Ba2YNbO6 (Fm-3m): biaxial strain in the (110) plane required for a given strain normal to the plane

Target: a strain normal to the plane of 0.791 % within 0.100 % for Ba2YNbO6 (Fm-3m). Variable: biaxial strain in the (110) plane. Calculations: PBE, the unnamed code. Restriction: the setting is limited to -1.5, -0.75, +0.75 and +1.5 %.

The first run is at +0.75 % and gives -0.558 %. The value so far is too low. Since a crystal that is stretched in a plane usually gets thinner across it, the next setting is -0.75 %, on the side this indicates. It gives 0.563 %. Right direction, too short. Next run at -1.5 %: 1.131 %. No setting meets the target. The neighbouring settings -1.5 % and -0.75 % give results on either side of 0.791 %, but neither lies within the tolerance. The closer is -0.75 %, with 0.563 %. Linear interpolation between the two results reaches the target at about -1.05 %.